Task: find the pressure at which the lattice parameter c of VW4Si10 (I4/mmm) reaches 39.05 Å, within 0.02 Å. Calculations use PET-OMat-S in UPET. The available settings are limited to 0, 2, 4, 6 and 8 GPa, and no runs are possible in between.

Starting at 2 GPa, the result is 39.16 Å. The result so far is too high, and pressure usually shortens the lattice parameters. On that basis the search continues with 6 GPa, which returns 38.95 Å. Fitting a straight line to the last two results puts the target near 4.1 GPa. A run at 4 GPa, the nearest available setting, yields 39.05 Å. The search ends here, since the result is close enough to the target. Total: three runs.